Our goal here is a width of the top valence band of 2.21 eV for CdS (wurtzite), within 0.06 eV. We vary the pressure and calculate each setting with LDA in the unnamed code. Here the calculations cover -2, -1, 0, 2.1, 4.5, 9, 15, 22.5 and 30 GPa and no other settings.

At 0 GPa, our first calculation gives 1.87 eV. We need a higher value but can't tell the direction from one run, so we check −2 GPa. It gives 1.77 eV.

A straight line through the last two runs hits the target at about 6.8 GPa. The nearest setting we can use is 9 GPa, and it gives 2.23 eV. Close enough: the result sits within the tolerance, so the search ends here.